For NbMoCN (R3m), we look for the pressure at which the mean nearest-neighbour distance equals 2.133 Å within a tolerance of 0.001 Å. The answer is found by running PBE calculations in VASP at several settings. The settings available for runs are 0, 3, 6, 9 and 12 GPa, and each run uses exactly one of them.

Starting at 9 GPa, the value obtained is 2.130 Å. The value so far was too low, and since pressure usually brings the atoms closer together, the search moved to 6 GPa, which gave 2.135 Å. Between the neighbouring settings 6 GPa and 9 GPa the result passes the target of 2.133 Å, but neither of them lands within the tolerance, and no setting satisfies the search. The nearest result belongs to 6 GPa, with 2.135 Å. Interpolating linearly between the two gives an estimate of about 7.2 GPa.